**Setting the lattice parameter a of Mg3Sb2 (P-3m1) by pressure**

The goal is the pressure at which Mg3Sb2 (P-3m1) has a lattice parameter a of 4.416 Å, to within 0.004 Å. Each run uses LDA in GPAW. Only 0, 1, 2 and 3 GPa are open to calculation.

We start at 0 GPa and get 4.494 Å. The result is too high, and pressure usually shortens the lattice parameters. So 2 GPa is the next setting. It yields 4.441 Å. A straight line through the last two results points to 2.9 GPa. The nearest setting we can use is 3 GPa. It gives 4.417 Å. The target is 4.416 Å, and this result lies within the tolerance. We stop here.